Problem: 10 crystals that contain sulfur are candidates for a band gap of 0.946 eV, within 0.040 eV. We calculate them one by one with PBEsol+D3(BJ) in GPAW 26.7.0. Structures: relaxed with PBE+D3(BJ) before the calculations reported here.

The candidates, with their known mean atomic mass:

| candidate | mean atomic mass (u) |
|---|---|
| GaS (P6_3mc) | 50.89 |
| Ga2SeS (P-3m1) | 62.62 |
| As2S3 (P2_1/c) | 49.20 |
| InS (P6_3mc) | 73.44 |
| SnS2 (P6_3mc) | 60.94 |
| GaTlSeS (P-6m2) | 96.28 |
| Ga3In3Se4S2 (Cm) | 77.80 |
| SiS2 (P2_1/c) | 30.74 |
| AlS (P6_3mc) | 29.52 |
| Ga3Se2S (Cm) | 66.53 |

Use the trend found earlier for crystals that contain sulfur: a higher mean atomic mass mostly means a smaller band gap.

The first candidate is As2S3, with a band gap of 1.455 eV.

Too high, so the next pick has a higher mean atomic mass: Ga2SeS, 62.62 u, giving 1.096 eV.

The last two results, on a straight line, meet the target at a mean atomic mass of about 68.23 u. Nearest among those left: Ga3Se2S, 66.53 u, giving 0.948 eV.

This is the one looked for. It agrees with 0.946 eV within the tolerance.